# Which biaxial strain in the (001) plane gives the wanted mean nearest-neighbour distance for Mg2ZnO3 (I4/mmm)

Target: a mean nearest-neighbour distance of 2.080 Å for Mg2ZnO3 (I4/mmm), within 0.002 Å. I vary the biaxial strain in the (001) plane and calculate with rigid-ion Morse, using LAMMPS. I have no settings other than 0, +0.75, +1.5 and +2.25 % to work with.

I start at 0 %. It gives 2.098 Å. Since the first run sat at an extreme setting and gave too high a value, only one direction is left to search. The next run used +1.5 %. It gave 2.076 Å. The target lies between the results at 0 % and +1.5 %, so I try +0.75 %. It gives 2.087 Å. Neither +0.75 % nor +1.5 % is within the tolerance, although the target falls between their results. Closest: +1.5 %, giving 2.076 Å. Linear interpolation puts 2.080 Å at about +1.23 %.